The strain along [001] under uniaxial stress at which TaNbCN (P4/mmm) attains a prescribed Fermi velocity

Calculations with r2SCAN, carried out in VASP, are used to find the strain along [001] under uniaxial stress at which TaNbCN (P4/mmm) has a Fermi velocity of 8.43 ×10⁵ m/s, to within 0.01 ×10⁵ m/s. At settings other than 0, +1.5, +3 and +4.5 %, no runs could be done.

A first run is made at 0 %. It gives 8.57 ×10⁵ m/s. The value from the first run is too high, and that run used the extreme setting. Accordingly, the search continues on the one remaining side with +3 %, which gives 8.48 ×10⁵ m/s.

A straight line fitted through the two latest points meets the target near +4.7 %. The closest setting available, +4.5 %, yields 8.43 ×10⁵ m/s. This result is close enough to the target of 8.43 ×10⁵ m/s, so the search stops here, after three runs in total.

All runs of this section are collected in the following table in chronological order.

| strain (%) | mean Fermi velocity (×10⁵ m/s) |
|---|---|
| 0 | 8.57 |
| 3 | 8.48 |
| 4.5 | 8.43 |